The task is to find the strain along [100] under uniaxial stress at which the density of As4TeSeS4 (Imm2) reaches 3.98 g/cm³, within 0.01 g/cm³. Each run is a rev-vdW-DF2 calculation in Quantum ESPRESSO. Calculations can be performed at -3, -1.5, 0, +1.5 and +3 % only.

Starting at 0 %, the run returns 3.92 g/cm³.

The result is too low, and because stretching a crystal usually lowers its density, the search moves to -1.5 %. This run gives 3.98 g/cm³.

This value is close enough to the target, and the search stops here.